Out of 12 films that contain magnesium, one with a surface energy of 1.59 J/m² is sought, within 0.07 J/m². Each candidate is calculated in turn with MACE-MPA-0 in MACE. Previous calculations provide the mean nearest-neighbour distance for all candidates:

| candidate | crystal structure | film | mean nearest-neighbour distance (Å) |
|---|---|---|---|
| MgCd3O4(010) | Amm2 | 4.3 Å | 2.088 |
| MgHg2SeS2(11-20) | P3m1 | 4.3 Å | 2.444 |
| MgZn2O3(010) | Imm2 | 9.7 Å | 1.952 |
| Mg3P2(11-20) | P-3m1 | 6.2 Å | 2.551 |
| MgGeN2(010) | Pna2_1 | 6.7 Å | 1.875 |
| MgZnSe2(10-10) | P6_3mc | 3.6 Å | 2.423 |
| Mg3Zn2O5(100) | C2/m | 12.9 Å | 2.043 |
| MgZnO2(010) | Pmmn | 8.5 Å | 2.127 |
| MgSiN2(110) | I-42d | 11.4 Å | 1.811 |
| LaMg(110) | CsCl type | 16.8 Å | 3.410 |
| LiMgN(001) | Pnma | 7.5 Å | 2.015 |
| Mg2ZnCdO4(010) | Amm2 | 16.0 Å | 1.993 |

Among films that contain magnesium, a larger mean nearest-neighbour distance mostly goes with a lower surface energy, according to earlier results. The search uses this as a guide. The search starts with LaMg(110), which gives 0.68 J/m². The result is below the target. A crystal with a smaller mean nearest-neighbour distance is next, Mg3P2(11-20) at 2.551 Å, and it gives 0.83 J/m². The value lies below the target, so the next candidate needs a smaller mean nearest-neighbour distance. MgCd3O4(010), with 2.088 Å, gives 1.59 J/m². This is the crystal the search was aiming for.